A search among films with (001) faces for a given electron affinity

The goal was to identify which of 9 films with (001) faces has an electron affinity of 4.897 eV to within 0.090 eV. For this purpose, the electron affinity was calculated with LDA in Quantum ESPRESSO 7.5, one candidate after another. The geometries underlying these results were relaxed with r2SCAN in a preceding step. Earlier calculations provide the band gap for each candidate, and these values are collected in the following table.

| candidate | crystal structure | film | band gap (eV) |
|---|---|---|---|
| TaAlO4(001) | P2/c | 7.3 Å | 2.93 |
| CaI2(001) | Pnnm | 13.7 Å | 3.50 |
| Al2Ge2O7(001) | C2/c | 9.1 Å | 3.41 |
| AgCl(001) | rock salt | 8.2 Å | 0.87 |
| LiScO2(001) | P4_12_12 | 9.9 Å | 3.43 |
| TaNO(001) | P2_1/c | 10.3 Å | 1.80 |
| ZrGeO4(001) | I4_1/a | 10.5 Å | 3.80 |
| NaSbO2(001) | C2/c | 10.9 Å | 1.68 |
| LiInSi2O6(001) | C2/c | 10.1 Å | 1.61 |

Since earlier results for films with (001) faces show that a smaller electron affinity is mostly found where the band gap is larger, the search was directed accordingly.

The initial calculation, for CaI2(001), gives 2.803 eV. The value falls short of the target, and we therefore selected LiInSi2O6(001), whose band gap of 1.61 eV is smaller. Its calculation gives 4.719 eV. As the value lies below the target, the search continued with AgCl(001), which has a smaller band gap of 0.87 eV and gives 4.950 eV. With agreement within the tolerance, this crystal is the one sought, found after three runs.